This entry records the search for the biaxial strain in the (0001) plane at which the minimum direct gap of GaIn3Se3S (P3m1) reaches 0.84 eV, within 0.03 eV. Each run is a PBEsol+D3 calculation performed in GPAW 26.7.0. The crystal structures had been relaxed with PBE+D3(BJ) before these calculations were performed. Calculations are available only at the following settings: -2.4, -1.2, 0 and +1.2 %.

At −1.2 %, the initial calculation yields 0.62 eV.
This is below the target. Since a single run does not show which direction to take, a second run is made at −2.4 %. It gives 0.83 eV.
This lies within the tolerance around the target of 0.84 eV, and the search ends after two runs.